Which biaxial strain in the (0001) plane gives TaNb6N7 (P-6m2) a strain normal to the plane of 1.565 %, within 0.100 %? Runs with MACE-MPA-0 in MACE 0.3.16 are carried out until this is settled. Calculations can be carried out only at the following settings: -2.4, -1.2, +1.2 and +2.4 %.

A first calculation is made at +1.2 %. The result is -0.727 %.

The value obtained so far is too low. Since a crystal that is stretched in a plane usually gets thinner across it, the next run uses -2.4 %, which gives 1.546 %. Since this is within the tolerance, the search is complete.